We search 9 crystals of space group Imm2 for a density of 9.12 g/cm³ within 0.20 g/cm³, running PBEsol in VASP for one candidate after another. Known values of the mean atomic mass for the candidates:

| candidate | mean atomic mass (u) |
|---|---|
| SrAl2In2 | 74 |
| TiSnP2N6 | 31 |
| MgZn4Se4S | 63 |
| VNiAg | 73 |
| SrGe6N8 | 42 |
| CoNiPt | 104 |
| NbRhIr2O8 | 59 |
| TiAl2Cu | 41 |
| GaInBAs3 | 70 |

In earlier results for crystals of space group Imm2, the density is mostly higher where the mean atomic mass is higher. The search relies on this within these crystals. First, SrGe6N8 is calculated, giving a density of 5.18 g/cm³. The value falls short. GaInBAs3, with a higher mean atomic mass of 70 u, is tried next and gives 5.53 g/cm³. Too low. The next candidate, CoNiPt, has a higher mean atomic mass of 104 u and gives 14.30 g/cm³. The result is above the target. We move to a lower mean atomic mass and try VNiAg (73 u), which gives 9.15 g/cm³. The search therefore ends here, with this crystal as the one sought.